The target is a minimum direct gap of 1.570 eV, within 0.070 eV. The candidates are 9 crystals that contain zirconium. They are calculated one after the other with PBE in Quantum ESPRESSO 7.5.

The formation energy of every candidate has been calculated before. These values appear in the table.

| candidate | structure | formation energy (eV/atom) |
|---|---|---|
| ZrCoP | half-Heusler | -0.9681 |
| CaZrAl2O6 | I-42m | -3.0086 |
| Na2ZrWCl6 | P-3m1 | -1.1542 |
| ZrSi2N4 | Pm | -0.9998 |
| Mg2ZrSnO6 | P4/mmm | -1.9427 |
| ZrSi5N8 | R-3m | -0.8058 |
| ZrAlAg2BO6 | R3m | -1.9225 |
| Zr3TiO8 | P-4m2 | -3.2429 |
| Sc2ZrHfO7 | Cmc2_1 | -3.2701 |

For crystals that contain zirconium, formation energy and minimum direct gap mostly move in opposite directions in earlier results. A higher formation energy thus points to a smaller minimum direct gap. This rule is limited to crystals that contain zirconium.

First comes ZrSi2N4. The calculated minimum direct gap is 2.259 eV. Too high. Next comes ZrSi5N8, whose formation energy is higher at -0.8058 eV/atom. Its result is 1.593 eV. Its result meets the target of 1.570 eV. This crystal is the answer.